# Which of the crystals that contain zinc has the wanted band gap

Using FLEUR MaX-R8.1 with LDA, the band gap is calculated for one of 12 crystals that contain zinc after another, until one comes within 0.100 eV of 1.114 eV. The crystal structures were relaxed with r2SCAN before these calculations.

The mean atomic mass of each candidate is already known and listed below.

| candidate | structure | mean atomic mass (u) |
|---|---|---|
| ZnGaInTe4 | I-4 | 108.62 |
| ZnCuTe2 | P3m1 | 96.03 |
| LiZnSb | half-Heusler | 64.69 |
| SrZn2Ge2 | I4/mmm | 72.73 |
| Zn3P2 | Pn-3m | 51.62 |
| LiZnAs | half-Heusler | 49.08 |
| Li3ZnAg4 | Im-3m | 64.71 |
| ZnBeS2 | Pmc2_1 | 34.63 |
| MgZnF4 | I4_1md | 27.61 |
| NaZnSb | P4/nmm | 70.04 |
| Zr2Zn | I4/mmm | 82.61 |
| MgZnSiGeP4 | I-4 | 39.29 |

As a guide, earlier results show that crystals that contain zinc with a higher mean atomic mass mostly have a smaller band gap.

A first calculation for SrZn2Ge2 yields a band gap of 0.000 eV. To bring the value up, a crystal with a lower mean atomic mass is needed. Zn3P2, with a mean atomic mass of 51.62 u, gives 0.000 eV. That is below the target. Next comes MgZnF4, with a lower mean atomic mass of 27.61 u, and it gives 4.550 eV. A linear estimate based on the last two results gives a mean atomic mass of about 45.74 u. Since LiZnAs is nearest among those left, at 49.08 u, it is calculated next and gives 0.490 eV. From a straight line through the last two points, the target corresponds to a mean atomic mass of roughly 45.78 u. Among the remaining crystals, MgZnSiGeP4 with 39.29 u comes closest. It gives 1.215 eV. After five runs, the search ends without a match. The results so far and the rule that guided the search point to a mean atomic mass between 39.29 u and 49.08 u, but none of the untried candidates falls in that range. The closest result was that of MgZnSiGeP4, at 1.215 eV.